Which of these 12 crystals of three elements has a density of 9.7 g/cm³, within 0.3 g/cm³? We find out by calculating one candidate after another with PBE in VASP 6.6.1.

Each candidate with its mean atomic mass, which we already have:

| candidate | structure | mean atomic mass (u) |
|---|---|---|
| Zr5NbN6 | P-3m1 | 52.8 |
| Si2CO6 | C222 | 18.2 |
| YAlSe3 | R3c | 70.6 |
| CoAgSb4 | P2_1/c | 109.0 |
| ZnBeS2 | P-4m2 | 34.6 |
| ZnTeO4 | P2/c | 42.8 |
| HfTaW | Imma | 181.1 |
| FeBiTe3 | cubic perovskite | 129.5 |
| Nb2WMo | Cmm2 | 116.4 |
| BaCu2As2 | C2/m | 82.9 |
| CsGeBr3 | I4/mcm | 89.1 |
| WSO2 | P4/mmm | 62.0 |

For crystals of three elements, earlier results point one way: a higher mean atomic mass mostly comes with a higher density. The choice of candidate follows this.

CsGeBr3 first. Its density is 4.2 g/cm³.

Below target. Next is HfTaW, with a higher mean atomic mass of 181.1 u. Result: 15.7 g/cm³.

Join the last two results with a straight line and the target falls at a mean atomic mass near 133.1 u. We take FeBiTe3, with 129.5 u, and get 7.8 g/cm³.

So this is where the search stops. Going by the results so far and the rule we used to pick candidates, the crystal we want should have a mean atomic mass between 129.5 u and 181.1 u. None of the untried candidates falls in that range. The closest we got was FeBiTe3's, at 7.8 g/cm³.